Which of 9 crystals that contain tellurium has a minimum direct gap of 0.8 eV, within 0.1 eV, is determined by calculating the minimum direct gap for one candidate at a time with HSE06@PBE in GPAW 26.7.0. The calculations were performed on structures relaxed in advance with r2SCAN.

For every candidate, the mean atomic mass is available in advance, as listed here.

| candidate | structure | mean atomic mass (u) |
|---|---|---|
| ZnBeHgTe3 | Cm | 109.6 |
| Bi3SbTe5Se | Cm | 146.6 |
| Zn3CdTe2Se2 | Pm | 90.2 |
| InBi3Te5Se | Cm | 145.9 |
| Mg2Cd2Te2SeS | Pmm2 | 80.0 |
| BaLaAgTeO6 | F-43m | 60.8 |
| Be4TeSe3 | P-43m | 50.1 |
| MgTe2 | Pa-3 | 93.2 |
| In2TeO | Ima2 | 93.3 |

The choice is guided by earlier results for crystals that contain tellurium, in which a higher mean atomic mass mostly came with a smaller minimum direct gap.

1. Calculation of the first candidate, BaLaAgTeO6, yields 2.3 eV.
2. As the last value lies above the target, InBi3Te5Se, with a higher mean atomic mass of 145.9 u, follows. It yields 1.1 eV.
3. With the result too high, Bi3SbTe5Se is calculated next, as its mean atomic mass of 146.6 u is higher. The value obtained is 0.8 eV.

The target of 0.8 eV is met, so this is the crystal that was looked for.